Using VASP 6.6.1 at the PBEsol level, we calculate the maximum zone-centre phonon frequency without LO shift of 14 crystals of four elements one at a time until a value of 856.88 cm⁻¹, within 30.00 cm⁻¹, is found.

Previously computed values of the volume per atom are collected for all candidates in the following table.

```
candidate    structure  volume per atom (Å³)
HfSi2GeO8          P-1                   9.3
BaCaZr2O6       P4/mmm                  14.2
MgScGaC2         P-4m2                  14.4
Sc2SiSnO7           Cm                  12.9
AlWPC             P3m1                  15.0
ZnCd2TeS2         P3m1                  25.8
Ba2TaAsO6        Fm-3m                  14.1
Ba2TaAlO6       P4/mmm                  12.8
ZrHf2GeO8         P2/m                  11.7
HgSnTeS         P4/mmm                  25.7
Mg2ZrSnO6        Fm-3m                  13.1
Ga4Sb2AsP           Cm                  24.7
Mg2ZnHg2Te5         Cm                  32.7
AlGa3P3N           R3m                  17.6
```

For crystals of four elements, earlier data suggest that the maximum zone-centre phonon frequency without LO shift is mostly lower where the volume per atom is larger, which is used to direct the search.

The first candidate, AlGa3P3N, gives a maximum zone-centre phonon frequency without LO shift of 560.56 cm⁻¹. With the value too low, a smaller volume per atom is sought, and ZrHf2GeO8 (11.7 Å³) is selected. It returns 789.51 cm⁻¹. From a linear estimate through the last two points, the target should lie at a volume per atom of approximately 10.0 Å³. We therefore calculate HfSi2GeO8 (9.3 Å³), the nearest remaining candidate, obtaining 854.08 cm⁻¹. This crystal therefore meets the criterion of 856.88 cm⁻¹, and the search concludes after three runs.